Control of strain normal to the plane in Zn2GaIn3O8 (R-3m) by biaxial strain in the (0001) plane

The task is to determine the biaxial strain in the (0001) plane at which the strain normal to the plane of Zn2GaIn3O8 (R-3m) reaches 1.93 %, within 0.20 %. This is addressed by calculations with PBEsol in Quantum ESPRESSO. Calculations are available only at the following settings: -2.4, -1.2, +1.2 and +2.4 %.

A first calculation at +1.2 % yields -0.95 %. At this stage the result is too low. It is known that a crystal that is stretched in a plane usually gets thinner across it. The search therefore moves to -1.2 %, where the value is 0.98 %. Drawing a straight line through the two most recent results gives an estimate of about -2.4 %. At -2.4 %, the nearest setting available, the value is 1.91 %. The result is close enough to the target, and the search stops after three runs.

For reference, the complete set of runs is tabulated below in the sequence in which they were carried out.

```
strain (%)  normal strain (%)
1.2                     -0.95
-1.2                     0.98
-2.4                     1.91
```